Finding a target effective electron mass among crystals that contain aluminium

Which of 12 crystals that contain aluminium has an effective electron mass of 0.44 mₑ, within 0.01 mₑ? The effective electron mass is calculated for one candidate at a time with r2SCAN in VASP. Before these calculations, all structures were relaxed with PBE.

The band gap of each candidate is known from previous calculations:

```
candidate   structure  band gap (eV)
MgZnAl4O8       F-43m           5.01
AlN          wurtzite           4.69
Zn2AlCuSe4      I-42m           1.28
Y2Al3BN6         P3m1           1.43
LaAl2BiO6          R3           3.66
AlIn3As4        P-43m           0.47
AlB5N6           P31m           5.71
AlIn3P4         P-43m           1.54
Sc8AlInN10        P-1           0.90
RbAlO2         Pna2_1           4.44
LaLuAl2O6      P4/mmm           3.70
Al2GaP2N        I-4m2           0.74
```

The choice follows a trend seen in earlier results for crystals that contain aluminium: where the band gap is larger, the effective electron mass is mostly larger.

1. First calculated: Al2GaP2N, at 0.16 mₑ.
2. The value is below the target, so AlN comes next. Its band gap, 4.69 eV, is larger, and its result is 0.30 mₑ.
3. Too low. The next choice is AlB5N6, whose band gap is larger at 5.71 eV. It yields 0.44 mₑ.

The target value 0.44 mₑ is met by this crystal, and the search stops.